Calculations with LDA in CP2K locate the strain along [100] under uniaxial stress at which the Fermi velocity of CuSnO2 (P4mm) comes to 3.808 ×10⁵ m/s, accepting a deviation of 0.010 ×10⁵ m/s. We compute this quantity only at -3, -1.5, 0, +1.5 and +3 %.

We start at 0 % and obtain 3.771 ×10⁵ m/s. This lies below the target, and one point cannot show how the value changes, so a second run follows at +1.5 %. It gives 3.650 ×10⁵ m/s.

We reverse direction and run at −1.5 %, because the last step led away from the target, and obtain 3.843 ×10⁵ m/s. The search ends without a match. Setting −1.5 % gives the closest result, 3.843 ×10⁵ m/s, while the target of 3.808 ×10⁵ m/s falls between the values for −1.5 % and 0 %. Interpolating linearly, we estimate that the target corresponds to about −0.8 %.